**Using the pressure to reach a given minimum direct gap for Cs2SrV4O12 (P4/mmm)**

The task is to find the pressure at which Cs2SrV4O12 (P4/mmm) has a minimum direct gap of 2.62 eV, within 0.01 eV. The calculations are carried out with PBEsol in VASP. Calculations can only be run at the following settings: 0, 1.5, 3 and 6 GPa.

Starting at 0 GPa, we obtain 2.58 eV. At the extreme setting the value is too low. With no setting further out to try, the search has to continue on the opposite side, and 3 GPa is the next candidate. Its result is 2.62 eV. That is within the tolerance, so 3 GPa is the answer, with a value of 2.62 eV.